Which of 8 crystals that contain carbon has a minimum direct gap of 3.21 eV, within 0.10 eV? The minimum direct gap is calculated with AM05 in ABINIT, one candidate at a time.

The table lists the mean nearest-neighbour distance for each candidate, taken from earlier calculations.

\begin{tabular}{lr}
\hline
candidate & mean nearest-neighbour distance (Å) \\
\hline
SnC (zinc blende) & 2.1797 \\
Li2CN2 (I4/mmm) & 1.5702 \\
Li2P2C (I4/mmm) & 2.0262 \\
Li2As2C (I4/mmm) & 2.1303 \\
HfSiC2 (P3m1) & 1.9425 \\
HfC (zinc blende) & 2.1638 \\
HfSiC2 (R3m) & 1.9616 \\
SiC (P6\_3mc) & 1.8821 \\
\hline
\end{tabular}

The choice draws on earlier results for crystals that contain carbon: there, a larger mean nearest-neighbour distance usually comes with a smaller minimum direct gap.

1. For Li2CN2, the first candidate, the minimum direct gap comes out as 3.85 eV.
2. Above the target. Next is SiC, whose mean nearest-neighbour distance is larger at 1.8821 Å, giving 3.27 eV.

With this result, the crystal sought is found after two runs.